Using the unnamed code with r2SCAN, the search determines the biaxial strain in the (001) plane at which the density of Zn6WO8 (Fm-3m) equals 7.242 g/cm³, within a tolerance of 0.008 g/cm³. No runs can be made between the listed settings, which are -3, -2, -1 and 0 %.

The search begins at 0 %, where the calculation gives 7.189 g/cm³.
It is known that stretching a crystal usually lowers its density. With the value so far too low, the workflow continues on the side this indicates and calculates -2 %, which yields 7.291 g/cm³.
A straight line through the last two runs reaches the target at about -1.0 %. The nearest available setting is -1 %, which gives 7.239 g/cm³.
At -1 %, the value of 7.239 g/cm³ satisfies the target, so the search stops here after three runs.